### Determination of the biaxial strain in the (010) plane at which W2TeS3 (Imm2) attains a given volume per atom

Calculations with MACE-MPA-0+D3(BJ) in MACE are used to determine the biaxial strain in the (010) plane at which the volume per atom of W2TeS3 (Imm2) equals 19.959 Å³, within 0.030 Å³. Only a limited set of settings is available for the calculations, namely -0.8, 0, +0.8 and +1.6 %.

A first run is made at 0 %, and a value of 19.576 Å³ is obtained.

It is known that stretching a crystal usually gives it more volume. With the current value too low, the setting is therefore moved to +0.8 %, and 19.764 Å³ is obtained.

From a linear estimate based on the last two results, the target should be reached near +1.63 %. The run is therefore made at +1.6 %, the closest setting available, and 19.962 Å³ is obtained.

The target of 19.959 Å³ is thus met within the tolerance, and the search is complete after three runs.